Thickness of a film with (10-10) faces and the band gap of InN (wurtzite)

At which thickness of a film with (10-10) faces does the band gap of InN (wurtzite) reach 0.23 eV, within 0.02 eV? Calculations with PBE in VASP 6.6.1 answer this. The calculations can be done at 6.2, 9.3, 12.4 and 15.5 Å only.

The first run, at 9.3 Å, gives 0.35 eV.

This value is too high. With only one run, the direction is open. A second run at 12.4 Å gives 0.23 eV.

This meets the target of 0.23 eV within the tolerance. The search ends after two runs.